Which of 14 films with (010) faces has an ionisation energy of 5.448 eV, within 0.200 eV? The ionisation energy is calculated with PBE in Quantum ESPRESSO, one candidate at a time. A separate relaxation with PBEsol gave the crystal structures used here. The band gap of each candidate is known from earlier calculations. The values are listed below.

| candidate | crystal structure | film | band gap (eV) |
|---|---|---|---|
| BaSnS2(010) | – | 12 Å, Ba at the surface | 1.794 |
| Ta2O5(010) | Cmmm | 19.5 Å | 1.002 |
| In2IBr(010) | Amm2 | 11.6 Å | 1.308 |
| Al2InP3(010) | Imm2 | 11.9 Å | 1.112 |
| Mg2SnO4(010) | Pbam | 14.7 Å | 3.077 |
| YSc2N3(010) | Immm | 6.9 Å | 0.171 |
| Ba2CuO3(010) | Immm | 8.2 Å | 0.729 |
| TiO2(010) | Pbcn | 11.0 Å | 2.711 |
| SiGeO4(010) | Cmmm | 12.3 Å | 2.260 |
| NbAlO4(010) | Pnc2 | 11.5 Å | 3.023 |
| SnS(010) | Pnma | 8.1 Å | 1.116 |
| BaSeO3(010) | P2_1/m | 8.5 Å | 3.607 |
| Cd2BiAs(010) | – | 8 Å, Bi at the surface | 0.288 |
| GeSnO4(010) | Cmmm | 13.1 Å | 1.006 |

In earlier results for films with (010) faces, the band gap and the ionisation energy mostly rise together. A larger band gap thus points to a higher ionisation energy. This guides the choice.

First comes GeSnO4(010). Its result is 7.421 eV.

This is too high. So a crystal with a smaller band gap is next: YSc2N3(010), with a band gap of 0.171 eV. It gives 3.295 eV.

From the last two results, a linear estimate gives a band gap of about 0.607 eV. Among the remaining crystals, Ba2CuO3(010) is nearest, at 0.729 eV. The calculation gives 3.092 eV.

The result for Ba2CuO3(010) moved away from the target. This goes against the rule of thumb. So the band gap is not all that counts. The search goes on. Since the result is too low, Ta2O5(010) comes next. Its band gap of 1.002 eV is larger. The calculation gives 5.579 eV.

This is the crystal that was sought.